Candidates: 11 crystals that contain molybdenum. Target formation energy: −0.261 eV/atom, within 0.060 eV/atom. Method: PBE in CP2K, one candidate at a time. For every candidate, the mean atomic mass is already known:

| candidate | structure | mean atomic mass (u) |
|---|---|---|
| MoSn2 | P6_222 | 111 |
| ZrMoSnC | Pmm2 | 79 |
| ZrMoCN | P-3m1 | 53 |
| ZrNb2MoN4 | Cm | 54 |
| SrCaWMoO8 | I-4 | 45 |
| HfMo2Si2 | I4/mmm | 85 |
| ZrVMoSi6 | P2 | 45 |
| Al5Mo | P6_322 | 38 |
| Zr2MoN3 | P-3m1 | 53 |
| Hf3Mo3C2N4 | P3m1 | 75 |
| VMo3 | Cmmm | 85 |

For crystals that contain molybdenum, mean atomic mass and formation energy tend to rise together. Earlier results show a higher mean atomic mass mostly paired with a higher formation energy. This steers the choice.

The first candidate is MoSn2. Its formation energy comes out at 0.319 eV/atom.

The result exceeds the target. So the search moves to a lower mean atomic mass, picking HfMo2Si2 (85 u). The result is −0.286 eV/atom.

This is the crystal sought. The search ends after two runs.